Candidates: 9 films with (11-20) faces. Target ionisation energy 5.339 eV ± 0.070 eV. One calculation per candidate, PBE, GPAW. Structures relaxed beforehand with r2SCAN. Earlier calculations give the following band gap for the candidates.

| candidate | crystal structure | film | band gap (eV) |
|---|---|---|---|
| InP(11-20) | wurtzite | 8.4 Å | 1.6 |
| MgCdSeS(11-20) | P3m1 | 8.3 Å | 2.3 |
| Pb2SeS(11-20) | R-3m | 4.3 Å | 1.6 |
| ZnCdTe2(11-20) | P3m1 | 6.6 Å | 2.0 |
| Ba2PCl(11-20) | R-3m | 9.2 Å | 1.2 |
| NaCNO(11-20) | R3m | 6.9 Å | 4.7 |
| Cd2PI(11-20) | P3m1 | 6.5 Å | 1.5 |
| CdHgTeS(11-20) | P3m1 | 8.7 Å | 1.2 |
| AlGaInAs3(11-20) | P3m1 | 8.2 Å | 1.2 |

For films with (11-20) faces, earlier results give a trend: where the band gap is larger, the ionisation energy is mostly higher. The choice of candidates follows this. Start with Ba2PCl(11-20): 2.978 eV. Below target, so larger band gap next: MgCdSeS(11-20), band gap 2.3 eV, gives 6.313 eV. Linear estimate puts the band gap at about 2.0 eV, so ZnCdTe2(11-20) (2.0 eV) is next. It gives 5.427 eV. Above target, so smaller band gap next: InP(11-20), band gap 1.6 eV, gives 5.320 eV. This is the crystal sought. Search closed.